The basal-plane thermal expansion coefficient at 300 K of 9 crystals of space group R-3m is calculated one by one with PET-OMAD-S (UPET 0.3.1) until one reaches 13.16 ×10⁻⁶/K within 0.40 ×10⁻⁶/K.

From earlier calculations, shear modulus is already available for each candidate:

| candidate | shear modulus (GPa) |
|---|---|
| Al2SbP | 34.9 |
| CsBiS2 | 22.7 |
| ScGaN2 | 97.5 |
| LiGaO2 | 75.3 |
| LiYTe2 | 22.1 |
| RbYS2 | 27.2 |
| InTlS2 | 24.4 |
| KTlO2 | 33.3 |
| K4ZnP2 | 8.3 |

Guide for the search: in earlier results for crystals of space group R-3m, basal-plane thermal expansion coefficient at 300 K mostly falls as shear modulus rises, a higher shear modulus going with a smaller basal-plane thermal expansion coefficient at 300 K. Began with CsBiS2, which gives 21.12 ×10⁻⁶/K. Above target, so higher shear modulus next: Al2SbP, shear modulus 34.9 GPa, gives -7.36 ×10⁻⁶/K. From the last two results, linearly, target at shear modulus ≈ 26.1 GPa. RbYS2 comes closest with 27.2 GPa and gives 14.21 ×10⁻⁶/K. Above target. The next candidate, KTlO2, has a higher shear modulus of 33.3 GPa and returns 12.93 ×10⁻⁶/K. That meets the target of 13.16 ×10⁻⁶/K, so this crystal is the one looked for. Stopped after four runs.